The task is to find, among 11 crystals that contain gallium, one whose band gap is 1.1 eV to within 0.2 eV. Each candidate is calculated in turn with HSE06@PBE in GPAW. The crystal structures were relaxed beforehand with a different method, PBE.

To guide the search we use the mean atomic mass, already known for each candidate and listed below.

| candidate | structure | mean atomic mass (u) |
|---|---|---|
| AlGa5N6 | R3 | 38.3 |
| Al3Ga4InO12 | P-3m1 | 33.3 |
| KGaF4 | I-4m2 | 30.8 |
| Ga4InAs4P | Cm | 72.4 |
| InGaZnO4 | R3m | 44.8 |
| GaBO3 | R-3c | 25.7 |
| AlGa4InN6 | P3m1 | 42.1 |
| CaGa2P2 | P6_3/mmc | 48.3 |
| GaAl3N4 | Pmc2_1 | 25.8 |
| YAl4Ga2InO12 | R3 | 32.2 |
| YGa6InN8 | P-42m | 45.9 |

The search is guided by a trend seen in earlier results for crystals that contain gallium, where a higher mean atomic mass mostly goes with a smaller band gap. For Al3Ga4InO12, our first candidate, the calculation gives 3.7 eV. Too high. We therefore choose CaGa2P2, with a higher mean atomic mass of 48.3 u, and obtain 0.8 eV. A straight line through the last two results puts the target at a mean atomic mass of about 46.7 u. Of the candidates left, YGa6InN8 comes nearest, with 45.9 u, and it gives 2.2 eV. After three runs, the search ends without a match. The results so far, together with the rule that guided the search, place the wanted crystal at a mean atomic mass between 45.9 u and 48.3 u, but none of the untried candidates falls in that range. The closest result was that of CaGa2P2, at 0.8 eV.